We want the strain along [010] under uniaxial stress that brings the volume per atom of Sn4Te3Se2S3 (Pm) to 26.34 Å³. A deviation of up to 0.01 Å³ is accepted. The runs use PBE+D3(BJ), in the unnamed code. Runs are only possible at -3.6, -2.4, -1.2 and 0 %.

At 0 %, the starting point, the value is 26.55 Å³.

So far the value is too high. Since stretching a crystal usually gives it more volume, the search moves to -2.4 %. The result is 26.34 Å³.

That is close enough to 26.34 Å³. The search stops after two runs.